# Matching a required formation energy within crystals that contain palladium

Which of 12 crystals that contain palladium has a formation energy of -1.326 eV/atom, within 0.050 eV/atom? We calculate the formation energy one candidate at a time with PBE+U in VASP.

The candidates and their volume per atom, as obtained in earlier calculations, are:

```
candidate    structure  volume per atom (Å³)
K2Ni3PdO6         C2/m                  16.3
Eu4PdSn          F-43m                  33.7
Eu3Pd6Sn5         Pmmn                  22.4
Eu6Pd6Si17       I-42m                  20.1
Gd3Pd4As2P2       Pmmm                  19.2
EuMgIn3Pd       P2_1/m                  24.8
Gd6AuPd7           R-3                  21.9
Eu3Pd20Si6       Fm-3m                  16.6
Na2Fe3PdO6        R-3m                  14.9
Rb3MnPdO4         Cmcm                  20.1
K3MnPdO4          Cmcm                  18.4
GdPd3As2          C2/m                  18.3
```

Earlier results for crystals that contain palladium show that a larger volume per atom mostly goes with a higher formation energy, which guides the choice of candidates.

1. We start with Eu3Pd6Sn5, which gives -0.695 eV/atom.
2. Too high: the next candidate needs a smaller volume per atom. K2Ni3PdO6, at 16.3 Å³, yields -1.193 eV/atom.
3. This is too high, so a crystal with a smaller volume per atom follows: Na2Fe3PdO6, with 14.9 Å³. It gives -1.429 eV/atom.

Outcome of the search: no match. The guiding rule and the data so far call for a volume per atom between 14.9 Å³ and 16.3 Å³. No untried candidate lies in this window. Across three runs, the closest value, -1.429 eV/atom, was obtained for Na2Fe3PdO6.